At what biaxial strain in the (0001) plane does the volume per atom of W2Mo2TeSe7 (P3m1) come to 20.3 Å³, within 0.1 Å³? To find out, calculations were run with PBE+D3(BJ) in VASP 6.6.1. Calculations are available only at the settings -4.5, -3, -1.5 and 0 %.

The initial run is made at −3 % and gives 19.4 Å³. The value so far is too low. Since stretching a crystal usually gives it more volume, the next run used −1.5 %, which gave 19.8 Å³.

A straight line fitted to the previous two runs crosses the target at about +0.4 %. The next calculation uses the closest available setting, 0 %, and yields 20.3 Å³. The result falls within the tolerance, which ends the search after three runs.